Tuning the lattice parameter c of La2BeSb2Te (P-6m2) by changing the pressure

Suppose we need the lattice parameter c of La2BeSb2Te (P-6m2) to be 11.733 Å, to within 0.004 Å. At which pressure does that happen? Calculations with r2SCAN in VASP can tell us. Before you choose, check which settings are available. The calculations exist only for 0, 1.5, 3 and 6 GPa.

Starting at 0 GPa, the result is 11.806 Å. So far the value is too high. Since pressure usually shortens the lattice parameters, the next setting should lie on the side this points to, so we try 3 GPa. It gives 11.745 Å. We are moving the right way but have not arrived. A run further on, at 6 GPa, gives 11.734 Å. This result is close enough to the target of 11.733 Å, and the search stops here after three runs.